**Tantalum vacancies in crystals that contain nitrogen: search for a crystal with the required defect formation energy**

Calculations with MACE-MPA-0 in MACE were run one candidate at a time to find which of 15 tantalum vacancies in crystals that contain nitrogen gives a defect formation energy of 0.970 eV within 0.100 eV.

From earlier calculations, the outward shift of the neighbours was available for every candidate:

| candidate | crystal structure | defect | mean outward shift of neighbours (Å) |
|---|---|---|---|
| TaWMoN3 | Pmn2_1 | Ta vacancy, cell of 23 atoms | −0.018 |
| SrTaNO2 | C2/m | Ta vacancy (site 2 of 3), cell of 39 atoms | 0.124 |
| Ta6CN2 | P-31m | Ta vacancy, cell of 26 atoms | 0.046 |
| TaNbN2 | P-6m2 | Ta vacancy, cell of 35 atoms | 0.067 |
| TaNb2N3 | P-6m2 | Ta vacancy, cell of 23 atoms | 0.058 |
| TaW2N3 | P-6m2 | Ta vacancy, cell of 23 atoms | −0.046 |
| Ta4NbN5 | P-6m2 | Ta vacancy (site 2 of 2), cell of 39 atoms | 0.038 |
| TaN | P-62m | Ta vacancy (3-fold site), cell of 35 atoms | −0.001 |
| Ta2NbVN4 | Cm | Ta vacancy (site 1 of 2), cell of 23 atoms | 0.069 |
| TaMoN2 | P-3m1 | Ta vacancy, cell of 35 atoms | −0.016 |
| Ta2NbN3 | R32 | Ta vacancy, cell of 23 atoms | 0.085 |
| TaWCN | Pmm2 | Ta vacancy, cell of 31 atoms | 0.059 |
| HfTaCN | Cm | Ta vacancy (site 2 of 3), cell of 23 atoms | 0.086 |
| TaNb3N4 | C2 | Ta vacancy, cell of 31 atoms | 0.104 |
| TiTaNb2N4 | P3m1 | Ta vacancy, cell of 31 atoms | 0.065 |

The candidates were ordered using a trend found in earlier results for tantalum vacancies in crystals that contain nitrogen: those with a larger outward shift of the neighbours mostly had a higher defect formation energy. The initial candidate, the Ta vacancy in Ta4NbN5, yielded a defect formation energy of 2.149 eV. The value was above the target. The Ta vacancy in TaMoN2 followed, with a smaller outward shift of the neighbours of −0.016 Å, and yielded 0.882 eV. This crystal satisfied the criterion, and the search was closed.